For CuPd (CsCl type), the pressure was sought at which the Fermi velocity equals 3.241 ×10⁵ m/s to within 0.010 ×10⁵ m/s, using FLEUR with LDA. The geometries were taken from an earlier relaxation with r2SCAN. Of all conceivable settings, runs are possible only at 0, 4, 8, 12 and 16 GPa.

The first setting tested was 0 GPa, giving 3.009 ×10⁵ m/s. The first run was made at the extreme end of the available settings, and its result was too low. Only settings on one side therefore remain, and 4 GPa was taken next. It gave 3.073 ×10⁵ m/s. A linear estimate from the last two results places the target near 14.5 GPa. The closest available setting is 16 GPa, which gave 3.238 ×10⁵ m/s. With this result inside the tolerance, the search was concluded after three runs.